The task is to find, among 10 films that contain sodium, one with a minimum direct gap of 3.93 eV within 0.20 eV. Each candidate is calculated in turn with LDA in SIESTA 5.4.2. From earlier calculations, the candidates have the mean nearest-neighbour distances shown in the table.

| candidate | crystal structure | film | mean nearest-neighbour distance (Å) |
|---|---|---|---|
| NaBiF4(11-20) | R-3m | 8.0 Å | 2.2413 |
| Na2AgCl3(001) | – | 8 Å, Na at the surface | 2.6775 |
| Na3Ag2Cl5(001) | – | 14 Å, Ag at the surface | 2.6645 |
| Na3Bi(0001) | P6_3/mmc | 9.6 Å | 3.0791 |
| NaTlF2(11-20) | R-3m | 7.0 Å | 2.2675 |
| NaSnP(11-20) | P6_3mc | 7.7 Å | 2.6321 |
| Na3P(0001) | P6_3/mmc | 8.8 Å | 2.8355 |
| Na2Te(111) | antifluorite | 8.4 Å | 3.0409 |
| Na3Li2Cl5(001) | – | 14 Å, Li at the surface | 2.5674 |
| NaCl(001) | rock salt | 11.2 Å | 2.7243 |

To choose the next candidate, use the trend seen earlier for films that contain sodium: those with a larger mean nearest-neighbour distance mostly have a smaller minimum direct gap.

The first candidate is Na2Te(111), with a minimum direct gap of 2.38 eV. The result lies below the target, so Na3P(0001), whose mean nearest-neighbour distance is smaller at 2.8355 Å, is tried. It gives 0.68 eV. Contrary to expectation, the value for Na3P(0001) lies further from the target. Clearly more than mean nearest-neighbour distance matters, so the search goes on. To bring the value up, NaTlF2(11-20) is taken next, since its mean nearest-neighbour distance is smaller (2.2675 Å). The result is 2.84 eV. Since the value is too low, the search moves to a smaller mean nearest-neighbour distance. The choice is NaBiF4(11-20) (2.2413 Å), which gives 3.99 eV. That matches the target of 3.93 eV, and the search stops after four runs.